Out of 12 films with (110) faces, I want one whose ionisation energy comes to 8.17 eV within 0.10 eV. The calculations use r2SCAN+rVV10 in the unnamed plane-wave code, and I do them for one candidate at a time.

The candidates and their band gaps, taken from earlier calculations, are listed below.

```json
[
  {"candidate": "Y2Si2O7(110)", "crystal structure": "C2/m", "film": "5.4 Å", "band gap (eV)": 4.269},
  {"candidate": "HgZnTe2(110)", "crystal structure": "I-42d", "film": "11.1 Å", "band gap (eV)": 1.330},
  {"candidate": "Cs2PtBr6(110)", "crystal structure": "–", "film": "8 Å, Br at the surface", "band gap (eV)": 1.847},
  {"candidate": "Cs2PtI2Br4(110)", "crystal structure": "–", "film": "8 Å, I at the surface", "band gap (eV)": 1.037},
  {"candidate": "Cs2SiF6(110)", "crystal structure": "Fm-3m", "film": "6.3 Å", "band gap (eV)": 7.407},
  {"candidate": "HfNiGe(110)", "crystal structure": "half-Heusler", "film": "8.2 Å", "band gap (eV)": 0.166},
  {"candidate": "Cs2PtH2Br4(110)", "crystal structure": "–", "film": "8 Å, H at the surface", "band gap (eV)": 2.800},
  {"candidate": "Cu4SeO(110)", "crystal structure": "P-43m", "film": "6.6 Å", "band gap (eV)": 0.723},
  {"candidate": "TiO2(110)", "crystal structure": "rutile", "film": "9.6 Å", "band gap (eV)": 1.761},
  {"candidate": "YTaO4(110)", "crystal structure": "C2/c", "film": "4.7 Å", "band gap (eV)": 4.951},
  {"candidate": "ScInN2(110)", "crystal structure": "P4/mmm", "film": "4.5 Å", "band gap (eV)": 0.269},
  {"candidate": "AlN(110)", "crystal structure": "zinc blende", "film": "9.3 Å", "band gap (eV)": 3.101}
]
```

Earlier results for films with (110) faces show that those with a larger band gap mostly have a higher ionisation energy. I used this to guide the choice. Starting with TiO2(110), I obtain an ionisation energy of 7.72 eV. Since the result is below the target, I picked a crystal with a larger band gap: Cs2PtH2Br4(110), at 2.800 eV. It gives 5.70 eV. With Cs2PtH2Br4(110) the result moved away from the target. So band gap alone does not settle it, and I continue. Since the result is below the target, I picked a crystal with a larger band gap: Cs2SiF6(110), at 7.407 eV. It gives 8.17 eV. That matches the target of 8.17 eV, and the search ends after three runs.